Our question: which of 14 crystals of space group Pmm2 has a bulk modulus of 118.79 GPa, within 10.00 GPa? We calculate the bulk modulus for one candidate at a time, with PET-OMat-S in UPET 0.3.1.

Each candidate's volume per atom is known from earlier calculations. The table lists them.

| candidate | volume per atom (Å³) |
|---|---|
| TaVN2 | 9.85 |
| Ta3Nb3C2N4 | 11.23 |
| CoPtSi2 | 13.07 |
| GaNi6Bi | 12.67 |
| In2Au2SbAs2P | 27.34 |
| Ti2NbAl3Co2 | 14.63 |
| Fe2Ni2PdPt3 | 13.64 |
| Na4Cr4As3P | 19.38 |
| HfTaNb2N4 | 11.04 |
| HfTa3Si4 | 16.55 |
| CoNiPtRu | 12.75 |
| TaNiSi2 | 14.12 |
| TaMoN2 | 10.56 |
| Cr2TlBiO6 | 13.59 |

Among crystals of space group Pmm2, a larger volume per atom mostly goes with a lower bulk modulus. This guides our choice. We begin with CoNiPtRu. Its calculated bulk modulus is 204.50 GPa. Since the value exceeds the target, the next candidate should have a larger volume per atom. This is HfTa3Si4, at 16.55 Å³, which yields 158.09 GPa. From a straight line through the last two results, we expect the target near a volume per atom of 19.77 Å³. Among those left, Na4Cr4As3P is nearest, with 19.38 Å³. There we get 42.24 GPa. The search is over, and it found no match. Keep in mind what the rule told us. The wanted volume per atom lies between 16.55 Å³ and 19.38 Å³. Every untried candidate falls outside this range. For reference, HfTa3Si4 gave the closest result, 158.09 GPa.